The target is a band gap of 4.935 eV, within 0.100 eV. The candidates are 15 crystals that contain zirconium. Each run uses PBE in the unnamed code on one candidate.

Previous calculations provide the mean nearest-neighbour distance of all candidates. The table below lists them.

```
candidate            mean nearest-neighbour distance (Å)
ZrTa3C4 (P2_1/m)                                    2.24
ZrHfSn2O6 (P4/mmm)                                  2.25
ZrSiO4 (F-43m)                                      1.69
Zr2HfTiS8 (P-4m2)                                   2.52
ZrTeO (P2_13)                                       2.40
Zr2TeSO2 (P2_1)                                     2.31
ZrHfO4 (I4_1md)                                     2.10
Zr2Pb2P3Cl3 (P-6m2)                                 2.70
ZrSi4Ge4C (Imm2)                                    2.28
ZrTiV2Si4 (Pmm2)                                    2.53
Lu3ZrS4 (Pm-3m)                                     2.67
SrZr2SnO6 (P4/mmm)                                  2.26
Zr2HfSnO8 (I-42m)                                   2.05
ZrSi2N4 (Pm)                                        1.80
ZrSi6C7 (R3m)                                       1.92
```

For crystals that contain zirconium, earlier results link mean nearest-neighbour distance and band gap. A higher value of one mostly comes with a lower value of the other. The choice of candidates follows this.

The first candidate is Zr2HfTiS8. Its band gap comes out as 0.360 eV. This result is too low. A crystal with a smaller mean nearest-neighbour distance is therefore next. This is ZrSiO4, with a mean nearest-neighbour distance of 1.69 Å. It gives 4.891 eV. This is within the tolerance. This crystal is the one sought.